Which of 11 crystals of space group Cm has a band gap of 1.06 eV, within 0.07 eV? The band gap is calculated for one candidate at a time with r2SCAN in GPAW 26.7.0. Geometries come from an earlier relaxation with rev-vdW-DF2.

For each candidate, the table gives the known mean atomic mass.

```
candidate,mean atomic mass (u)
ZnGeSn2O4,55
Ge4TeSeS2,70
Pt2Se3S,110
ZnGeO2,43
Ge2BiSb3Te8,124
MgGeO2,32
CdSn3O4,67
W2SeS3,90
Sn4Se5S3,80
Re2Se3S,107
PtSnSe2S2,89
```

In earlier results for crystals of space group Cm, those with a higher mean atomic mass were mostly the ones with a smaller band gap. This is used to pick the next candidate.

A first calculation, for Pt2Se3S, yields a band gap of 0.00 eV.

The next candidate, CdSn3O4, has a lower mean atomic mass (67 u), as the last result was too low. It gives 1.03 eV.

That is close enough to 1.06 eV, so the search stops after two runs.